Finding the pressure that gave MnGaNi2 (I4/mmm) a set Fermi velocity

Aim of this series: the pressure giving MnGaNi2 (I4/mmm) a Fermi velocity of 4.27 ×10⁵ m/s within 0.02 ×10⁵ m/s, found from runs with PBEsol in FLEUR. Settings available for the runs: 0, 5, 10 and 15 GPa. Nothing in between could be run.

First run at 0 GPa: 4.39 ×10⁵ m/s. The result of the first run, made at an end of the range of settings, was too high. That left only the settings on one side. 10 GPa was tried next and gave 4.12 ×10⁵ m/s. A linear estimate placed the target at about 4.4 GPa. The run was made at 5 GPa instead, as the nearest possible setting, and gave 4.28 ×10⁵ m/s. The result lay within the tolerance, so the search stopped there.